Using GPAW with PBEsol, I searched for the biaxial strain in the (11-20) plane at which the mean nearest-neighbour distance of Zn2SeS (P3m1) comes to 2.3739 Å, within 0.0020 Å. Calculations were possible at 0, +1, +2 and +3 %, and at no other settings.

At +3 % the result is 2.3855 Å. Stretching a crystal usually moves its atoms apart. Given that the value is too high, +1 % is the sensible next setting, and it gives 2.3642 Å. A linear estimate gives about +1.9 %. The closest available setting is +2 %, with 2.3746 Å. Close enough to the target of 2.3739 Å. Done after three runs.